The aim was to find the biaxial strain in the (0001) plane at which InSe (P-6m2) attained an in-plane stress of 1.2 GPa within 0.2 GPa. Calculations were performed with PBE+D3(BJ) in GPAW 26.7.0. Only the settings -2, -1, +1 and +2 % were available for the calculations.

The starting point was -2 %, with a result of -1.7 GPa.

It is known that more stretching needs more tensile stress. As the current value was too low, +1 % was tried next and yielded 0.7 GPa.

A straight line through the last two runs reached the target at about +1.6 %. The nearest available setting, +2 %, gave 1.3 GPa.

The result was accordingly accepted as matching the target of 1.2 GPa, and the search was stopped.

All runs described above are listed below in the order in which they were carried out.

| strain (%) | in-plane stress (GPa) |
|---|---|
| -2 | -1.7 |
| 1 | 0.7 |
| 2 | 1.3 |